## Which strain along [100] under uniaxial stress gives SnPbSeS (Amm2) the minimum direct gap we want?

The task is to find the strain along [100] under uniaxial stress at which SnPbSeS (Amm2) has a minimum direct gap of 1.044 eV, within 0.004 eV, using HSE06@PBE calculations in GPAW 26.7.0. The structures themselves come from an earlier relaxation with r2SCAN+rVV10. Not every setting is open to calculation. Runs can be carried out at -3, -2, -1 and 0 % only.

A first calculation is made at -2 %. It returns 1.077 eV. Too high, then. To learn which way the value moves, a second calculation at -1 % follows, and it yields 1.099 eV. Drawing a straight line through the last two results points to roughly -3.5 %. The closest setting on offer, -3 %, yields 1.045 eV. Close enough: the search is complete.